The question is which of 8 crystals that contain hydrogen has an effective electron mass of 2.5 mₑ, within 0.1 mₑ. The effective electron mass is calculated for one candidate at a time with r2SCAN+D3(BJ)-ATM in the unnamed plane-wave code.

For each candidate we already have the band gap from earlier calculations:

| candidate | structure | band gap (eV) |
|---|---|---|
| TeH5C9ClO | P-1 | 1.0 |
| Na3LiH4 | Pm-3m | 4.1 |
| H16C11O2 | P-1 | 3.1 |
| InHO | Fddd | 2.6 |
| H4C9SN2 | C2/m | 0.7 |
| Te2H16C11 | P-1 | 0.5 |
| Ca2AsH3O6 | P-62m | 1.6 |
| H16C11S2 | P-1 | 1.8 |

Earlier results show that, for crystals that contain hydrogen, those with a larger band gap mostly have a smaller effective electron mass. The choice of candidates follows this.

1. The first candidate, Ca2AsH3O6, gives 0.6 mₑ.
2. Too low, so the next choice is Te2H16C11, whose band gap is smaller at 0.5 eV. The result is 2.5 mₑ.

With 2.5 mₑ, Te2H16C11 is within tolerance, and the search stops after two runs.